Among 11 crystals that contain selenium, which has an effective hole mass of 0.239 mₑ, within 0.040 mₑ? We calculate the effective hole mass for one candidate after another with r2SCAN+D3(BJ)-ATM in the unnamed plane-wave code.

From earlier calculations, the candidates have the following band gap:

| candidate | band gap (eV) |
|---|---|
| MoTeSe (Pnma) | 1.015 |
| MgCdSe2 (P-4m2) | 2.090 |
| GaInSe2 (R3m) | 0.922 |
| Ga2CuPSeS (C222_1) | 0.755 |
| Ga4Cu2P2Se3S (C2) | 0.676 |
| Mg2Zn2CdSe5 (Imm2) | 2.041 |
| MgCd3Se4 (P-43m) | 1.606 |
| MgZnSe2 (Pmc2_1) | 2.555 |
| In3BiTe5Se (Cm) | 0.313 |
| SnH20Se2C8Cl4 (P2_1/c) | 3.059 |
| MoTeSe (R3m) | 0.862 |

The choice is guided by a trend seen in earlier results for crystals that contain selenium: a larger band gap mostly comes with a larger effective hole mass. We begin with MgCd3Se4 and obtain 0.334 mₑ. The value exceeds the target, so the choice moves to a smaller band gap. GaInSe2 (0.922 eV) gives 0.263 mₑ. GaInSe2 meets the target with 0.263 mₑ. The search took two runs.